### Matching of a target longitudinal speed of sound within a set of crystals of three elements

Among 12 crystals of three elements, the one with a longitudinal speed of sound of 6.9 km/s, within 0.1 km/s, is sought. The longitudinal speed of sound is calculated for one candidate at a time with PET-OMat-S in UPET 0.3.1.

The candidates are listed below together with their mean atomic masses, which are known in advance.

```json
[
  {"candidate": "Ti3IrSi4", "structure": "Pm", "mean atomic mass (u)": 56.02},
  {"candidate": "Zr3WO8", "structure": "P1", "mean atomic mass (u)": 48.79},
  {"candidate": "Pd2SiGe", "structure": "P4mm", "mean atomic mass (u)": 78.39},
  {"candidate": "La2CdCu", "structure": "P4/mmm", "mean atomic mass (u)": 113.44},
  {"candidate": "Ta2Nb3Mo", "structure": "P-3m1", "mean atomic mass (u)": 122.76},
  {"candidate": "Al2SbAs", "structure": "P3m1", "mean atomic mass (u)": 62.66},
  {"candidate": "TiNbSi4", "structure": "Amm2", "mean atomic mass (u)": 42.19},
  {"candidate": "Al3NiRu", "structure": "I4mm", "mean atomic mass (u)": 48.14},
  {"candidate": "Ta2SiGe", "structure": "Pmc2_1", "mean atomic mass (u)": 115.65},
  {"candidate": "SiGe3Sn2", "structure": "P3m1", "mean atomic mass (u)": 80.57},
  {"candidate": "Zn2HgTe3", "structure": "P1", "mean atomic mass (u)": 119.02},
  {"candidate": "HfWSi", "structure": "Ima2", "mean atomic mass (u)": 130.14}
]
```

The choice of the next candidate was guided by earlier results for crystals of three elements, according to which the longitudinal speed of sound mostly falls as the mean atomic mass rises.

The search is started with Ti3IrSi4, which gives 6.2 km/s. A crystal with a lower mean atomic mass is required because the result lies below the target. TiNbSi4, with a mean atomic mass of 42.19 u, is calculated next and gives 7.4 km/s. A linear estimate from the two most recent results points to a mean atomic mass of about 47.95 u. The nearest remaining candidate is Al3NiRu, with 48.14 u, for which 6.8 km/s is obtained. As this value lies within the tolerance of the target, the search among the crystals was concluded with this candidate.